### Finding the biaxial strain in the (001) plane that gives TaCuS3 (Pnma) a chosen strain normal to the plane

This search uses PBEsol in GPAW to find the biaxial strain in the (001) plane at which TaCuS3 (Pnma) reaches a strain normal to the plane of 0.9 % within 0.2 %. Keep in mind that the search is limited to the settings -2, -1, +1 and +2 %, because runs can only be carried out at these.

We begin at +1 % and obtain −0.8 %.

The result so far is too low. Since a crystal that is stretched in a plane usually gets thinner across it, the next setting should lie on the side that corrects this, so we ran −2 %, which gave 1.8 %.

A straight line through the last two runs reaches the target at about −1.0 %. The nearest available setting is −1 %, which gives 0.9 %.

This meets the target within the tolerance, and the search stops here. All together, three runs were made.